We want to find the biaxial strain in the (0001) plane at which Zr2Nb6C3N5 (P3m1) has a volume per atom of 11.341 Å³, to within 0.040 Å³. The calculations use PET-MAD-S 1.6 in UPET 0.3.1. Keep in mind that the runs are limited to -3, -1.5, 0, +1.5 and +3 %.

At 0 %, the first result is 11.771 Å³. The current value is too high. From physics, stretching a crystal usually gives it more volume, so the search moves on to -1.5 %. The result is 11.548 Å³. From a linear estimate, the target should lie near -2.9 %. The closest setting available is -3 %, giving 11.346 Å³. That meets the target, so we stop after three runs.